A crystal with a Young's modulus of 74.96 GPa, within 8.00 GPa, is sought among 11 crystals of space group Cm. One candidate at a time is calculated with PET-MAD-S 1.6 in UPET 0.3.1.

We list the mean nearest-neighbour distance of the candidates in the table below. The values are taken from earlier calculations.

```
candidate       mean nearest-neighbour distance (Å)
Cu3I2Br                                      2.5153
Al4Sb2AsP                                    2.4857
TaNb3As2N2                                   2.3481
MgZn3Cd2Hg2Se8                               2.5196
Li3Cd3Ag6Sn4                                 2.9321
Y2ScAlGaN5                                   2.1092
AlGa2In3N6                                   1.9854
SiGe4C7                                      1.7451
TaNbO3                                       2.0821
SiGe2Sn3                                     2.5407
Zn3Cd4HgSe8                                  2.5284
```

For crystals of space group Cm, earlier results link the mean nearest-neighbour distance to the Young's modulus. Those with a larger mean nearest-neighbour distance mostly have a lower Young's modulus. The search makes use of this trend. Candidate 1 is Y2ScAlGaN5. Its Young's modulus is 164.44 GPa. The result is above the target. A larger mean nearest-neighbour distance is chosen next: Al4Sb2AsP, with 2.4857 Å, which gives 87.84 GPa. A straight line through the last two results puts the target at a mean nearest-neighbour distance of about 2.5490 Å. Of the remaining candidates, SiGe2Sn3 comes nearest, with 2.5407 Å. It gives 69.85 GPa. This crystal is the one that was sought. Its value matches the target of 74.96 GPa within the tolerance.